# Candidates for a target ionisation energy among films with (100) faces

Among 11 films with (100) faces, a crystal with an ionisation energy of 8.00 eV ± 0.10 eV is sought. Candidates are calculated one by one with PBEsol in GPAW. Lattice parameters and atomic positions come from an earlier relaxation with PBE.

The band gap of each candidate, known from earlier calculations, is listed below.

| candidate | crystal structure | film | band gap (eV) |
|---|---|---|---|
| TiSiO4(100) | Cmmm | 6.3 Å | 2.959 |
| Al2O3(100) | C2/m | 11.6 Å | 4.270 |
| SrAgSeF(100) | P4/nmm | 8.4 Å | 0.742 |
| CdSO4(100) | Pmn2_1 | 6.6 Å | 2.679 |
| CaMgH4(100) | P2_1/m | 11.5 Å | 2.428 |
| AlGa2SbP2(100) | I-4m2 | 8.1 Å | 0.617 |
| ZnSO4(100) | I-4 | 5.0 Å | 4.320 |
| MnCdS2(100) | Pmn2_1 | 4.1 Å | 1.079 |
| Tl2Ag2AsCl(100) | Pmn2_1 | 6.9 Å | 0.829 |
| GaInN2(100) | Pmn2_1 | 5.1 Å | 0.538 |
| Ti2SO3(100) | – | 9 Å, S at the surface | 0.173 |

For films with (100) faces, earlier results indicate that the ionisation energy is mostly higher when the band gap is larger. This is used to select candidates.

MnCdS2(100) is taken first. Result: 5.11 eV. Too low. Moving to a larger band gap, Al2O3(100) (4.270 eV) is calculated next and gives 6.99 eV. The result is too low. ZnSO4(100), with a larger band gap of 4.320 eV, follows and gives 7.94 eV. This is within the tolerance of the target, so this crystal is the one sought.